The aim is to find the biaxial strain in the (100) plane at which KLaZr2O6 (I-42m) has a density of 5.227 g/cm³, within 0.010 g/cm³. The runs use MACE-MPA-0 in MACE 0.3.16. Runs can be made at 0, +1.5, +3 and +4.5 % only.

At 0 %, the first result is 5.316 g/cm³. So far the value was too high. The search moved to +1.5 % because stretching a crystal usually lowers its density. This run gave 5.232 g/cm³. This is close enough to the target. The search took two runs in all.